Target: a band gap of 1.175 eV for Al3As2P (P3m1), tolerance 0.005 eV. Variable: biaxial strain in the (11-20) plane. Calculations: PBEsol in GPAW. The crystal structures were relaxed beforehand with a different method, PBE. The set of permitted settings is 0, +0.5, +1 and +1.5 %. Runs outside this set are not possible.

At 0 %, the first result is 1.277 eV.

The extreme setting used first gave a value above the target, so the search continues on one side only, with +1 %. The result is 1.210 eV.

A straight line through the last two runs reaches the target at about +1.52 %. The nearest available setting is +1.5 %, which gives 1.178 eV.

The target of 1.175 eV is met within tolerance, and the search stops here.